## SrCaZr2O6 (P4/mmm): setting the band gap by varying the pressure

The aim is to find the pressure that brings the band gap of SrCaZr2O6 (P4/mmm) to 3.298 eV, with a tolerance of 0.009 eV. Runs were done with PBEsol in Quantum ESPRESSO. The available settings are limited to 0, 5, 10, 15 and 20 GPa.

At 5 GPa, a value of 3.354 eV is obtained.

Too high a value is obtained. To find the direction, a further run was made at 0 GPa, with a result of 3.300 eV.

With this, the tolerance is satisfied and the search was stopped.